Sought is a crystal among 10 crystals of space group P6_3/mmc that contain selenium whose volume per atom lies within 0.70 Å³ of 35.95 Å³. Calculations use r2SCAN in GPAW, one candidate after another.

Known in advance is the mean atomic mass of every candidate:

| candidate | mean atomic mass (u) |
|---|---|
| Cs3AuSe | 135 |
| NaAuSe | 100 |
| TlSe | 142 |
| LiSe | 43 |
| GaSe | 74 |
| GaInSe3 | 84 |
| LiTaSe2 | 86 |
| PbSe | 143 |
| CdSe | 96 |
| MgSe2 | 61 |

For crystals of space group P6_3/mmc that contain selenium, earlier results suggest that a higher mean atomic mass mostly comes with a larger volume per atom. The candidates are picked with this in mind. First comes MgSe2. Its volume per atom is 24.80 Å³. Since the value is too low, the search moves to a higher mean atomic mass. The choice is CdSe (96 u), which gives 27.42 Å³. The result lies below the target, so TlSe, whose mean atomic mass is higher at 142 u, is tried. It gives 33.08 Å³. That is too low, so a crystal with a higher mean atomic mass comes next: PbSe, with a mean atomic mass of 143 u. It gives 35.88 Å³. Match found. The search is complete after four runs.